# Finding the strain along a shortest lattice vector under uniaxial stress that gives In6Se5S (single layer) a target minimum direct gap

For In6Se5S (single layer) we ask which strain along a shortest lattice vector under uniaxial stress gives a minimum direct gap of 2.21 eV within 0.01 eV. The answer comes from a series of r2SCAN+D3(BJ) calculations carried out in the unnamed plane-wave code. We can only run the calculation at the following settings: -2, -1, 0, +1 and +2 %.

Our first calculation is at +2 %. It gives 2.00 eV. The first run used a setting at one end of the range, and its value came out too low. That leaves only settings on one side, so the next run uses +1 %, which gives 2.07 eV.

Drawing a straight line through the last two points, we expect the target at about -1.0 %. At -1 %, the nearest setting we can use, the result is 2.20 eV. That is within the tolerance, and the search ends here.